**Adjusting pressure to obtain a given minimum direct gap for Al3InN4 (P3m1)**

Using PySCF with HSE06, I determine at which pressure the minimum direct gap of Al3InN4 (P3m1) is 2.631 eV, to within 0.006 eV. The geometries had been relaxed with PBEsol before I ran these calculations. The set of settings I can compute is fixed to 0, 2, 4, 6 and 8 GPa, and no other setting can be checked.

I begin with a run at 0 GPa and obtain 2.546 eV. Because the starting setting was already at the edge of the range and its result was too low, the search can only move in one direction. I take 2 GPa and obtain 2.577 eV. From a straight line through the last two results, I expect the target near 5.5 GPa. At 6 GPa, the nearest setting I can use, the result is 2.633 eV. That meets the target of 2.631 eV within the tolerance, and the search ends after three runs.

All runs described so far are summarized below in the order in which I carried them out.

| pressure (GPa) | minimum direct gap (eV) |
|---|---|
| 0 | 2.546 |
| 2 | 2.577 |
| 6 | 2.633 |